We look for the biaxial strain in the plane normal to [001] that brings the volume per atom of BP (P6_422) to 11.34 Å³ within 0.05 Å³, using PBEsol in the unnamed plane-wave code. Only -2.07, -1.06, -0.15, 0 and +4.01 % are available as settings for the runs.

The first run, at 0 %, gives 10.64 Å³. The current result is too low. We use the fact that stretching a crystal usually gives it more volume and choose +4.01 % as the next setting. This run gives 11.36 Å³. With this run the target 11.34 Å³ is met within the tolerance. The search is complete after two runs. Interpolation between the runs puts exactly 11.34 Å³ at about +3.899 %.